**Finding the strain along [010] under uniaxial stress that gives Si2GeN4 (P1) a chosen band gap**

For Si2GeN4 (P1), we look for the strain along [010] under uniaxial stress that gives a band gap of 4.304 eV, to within 0.005 eV. Each run is an r2SCAN calculation in the unnamed plane-wave code. The choice is restricted to -0.5, 0, +0.5 and +1 %, since these are the only settings at which a run can be made.

We begin at 0 % and obtain 4.334 eV.

Too high, then. One point says nothing about direction, so we add a run at +1 % and obtain 4.269 eV.

By a straight-line estimate from the two latest runs, we need about +0.46 %. The closest setting is +0.5 %, which gives 4.303 eV.

The search is finished, since this value is close enough to 4.304 eV. It took three runs.